Aim of this series: the share of La replaced by Sc giving LaAlO3 (cubic perovskite) a band gap of 3.504 eV within 0.100 eV, found from runs with HSE06 in VASP. Before these runs, the structures had been relaxed using r2SCAN. Runs were possible only at 0, 25, 50, 75 and 100 %.

Run 1 was made at 100 % and gave 2.867 eV.

The result of the first run, made at an end of the range of settings, was too low. That left only the settings on one side. 50 % was tried next and gave 3.442 eV.

The search ended here, since the result was inside the tolerance. Total: two runs.